The share of Hg replaced by Zn at which the lattice parameter c of Cd3Hg2Te4Se (I-4m2) reaches 31.47 Å, within 0.04 Å, is determined from Stillinger-Weber calculations performed with LAMMPS. Calculations were restricted to 0, 25, 50, 75 and 100 %.

At 50 %, a value of 31.62 Å is obtained. This exceeds the target, and with only one run available the direction of change is unknown. A run at 100 % gives 31.25 Å.

A straight line through the last two runs reaches the target at about 70 %. The nearest available setting, 75 %, gives 31.45 Å. This result is within the tolerance, so the search was concluded.